Search among 9 crystals that contain tin for a shear modulus of 6 GPa, within 1 GPa. Method: PET-OMAD-S in UPET 0.3.1, one candidate per run.

For each candidate, the volume per atom is already available from earlier calculations. Values are listed below.

| candidate | structure | volume per atom (Å³) |
|---|---|---|
| Sn4Te2SeS5 | Cm | 25.523 |
| Na2CdSnTe4 | I-42m | 29.663 |
| Cu2HgSnTeSeS2 | Cm | 23.630 |
| Sn3P4 | P6_3/m | 28.556 |
| Ge2Sn2TeSe3 | P4/mmm | 25.177 |
| CsSnI2Cl | Pmmm | 40.473 |
| SiSnC | Cm | 16.581 |
| TiCd2SnO6 | R3 | 12.398 |
| Ge3SnS4 | Cm | 20.671 |

The choice relies on earlier results for crystals that contain tin: where the volume per atom is larger, the shear modulus is mostly lower.

The search begins with Ge2Sn2TeSe3, which gives 24 GPa. A candidate with a larger volume per atom should bring the value down. The next one is CsSnI2Cl, whose volume per atom is 40.473 Å³, and it gives 6 GPa. This crystal is the one sought. Search complete.